The density of crystals of space group P3m1: looking for a target value

Which of 13 crystals of space group P3m1 has a density of 1.64 g/cm³, within 0.30 g/cm³? To find out, the density was calculated for one candidate after another with PET-MAD-S 1.6 in UPET 0.3.1.

For each candidate, the known mean atomic mass is shown in the table below.

| candidate | mean atomic mass (u) |
|---|---|
| Hf2TiC2N | 73.8 |
| MgCd3Se2S2 | 72.9 |
| Si2GeC | 35.2 |
| AlGa3P4 | 45.0 |
| Zr2Hf3W3C4 | 109.8 |
| ZrSi3Ge4 | 58.2 |
| CdHgSeS | 106.0 |
| AlBSbN | 43.4 |
| KAgB2H8 | 14.7 |
| Ge5Sn | 80.3 |
| ScAlB2N4 | 18.7 |
| W2MoN3 | 84.3 |
| Zn3HgTe4 | 113.4 |

In earlier results for crystals of space group P3m1, the mean atomic mass and the density mostly rise together, with a higher mean atomic mass going with a higher density, and this guided the choice.

1. The search started with Hf2TiC2N, giving a density of 10.67 g/cm³.
2. As this is too high, a crystal with a lower mean atomic mass was needed, and KAgB2H8, at 14.7 u, gives 1.84 g/cm³.

This lies close enough to the target of 1.64 g/cm³, so the search ended with this crystal after two runs.